We ask at which share of Hf replaced by Sn the formation energy of ZrHf3Se8 (single layer) reaches -0.794 eV/atom, within 0.040 eV/atom, and answer with PBE calculations in GPAW 26.7.0. Here the calculation accepts only a few settings, namely 0, 33.3, 66.7 and 100 %.

We begin at 0 %, which gives -1.349 eV/atom.

Our first choice is the setting at one end of the range, and the result is too low. Only one side is left to search. We continue with 33.3 %, which gives -1.062 eV/atom.

The last two runs, joined by a straight line, put the target at about 64 %. We take 66.7 % as the nearest setting and find -0.795 eV/atom.

This is within the tolerance, so the search stops here.

The table below lists every run described above, in the order in which we made them.

| share replaced (%) | formation energy (eV/atom) |
|---|---|
| 0 | -1.349 |
| 33.3 | -1.062 |
| 66.7 | -0.795 |